**Choice of biaxial strain in the (0001) plane for a target band gap of LiAlSn2O6 (R3)**

The band gap of LiAlSn2O6 (R3) should reach 1.993 eV, within 0.020 eV. The biaxial strain in the (0001) plane needed for this is found by PBEsol calculations in SIESTA 5.4.2. Results can be obtained for -1.2, 0, +1.2 and +2.4 %, but not for intermediate or other settings.

A first run at 0 % gives 2.163 eV. The value is too high. With a single run the direction is unclear, so a second run is made at +2.4 %. It gives 1.807 eV. A straight line through the last two runs reaches the target at about +1.1 %. The nearest available setting, +1.2 %, gives 1.998 eV. With 1.998 eV at +1.2 %, the search ends after three runs.